**Finding the strain along [0001] under uniaxial stress that gives Si (R-3) a chosen volume per atom**

For Si (R-3), we look for the strain along [0001] under uniaxial stress that gives a volume per atom of 18.26 Å³, to within 0.01 Å³. Each run is a SCC-DFTB calculation in DFTB+ 25.1. Only the settings -1, -0.5, 0, +0.5 and +1 % are open to calculation, and no values in between can be tried.

The search opens with a run at 0 %, which gives 18.16 Å³.

So far the value is too low. Physics gives a clear hint here: stretching a crystal usually gives it more volume. Following that hint, we move to +1 % and obtain 18.26 Å³. That is close enough to the target of 18.26 Å³, so we stop.